## Adjusting biaxial strain in the (0001) plane to reach a target volume per atom for TaNb4N5 (P-6m2)

Which biaxial strain in the (0001) plane gives TaNb4N5 (P-6m2) a volume per atom of 11.25 Å³, within 0.01 Å³? Each run is a PET-OMat-S calculation in UPET. The available settings are 0, +0.5, +1 and +1.5 %, and no runs can be made at other values.

At +0.5 % the calculation gives 11.16 Å³.

The value so far is too low. Since stretching a crystal usually gives it more volume, the next setting is +1 %, which gives 11.25 Å³. That lies close enough to the target of 11.25 Å³, and the search stops here after two runs.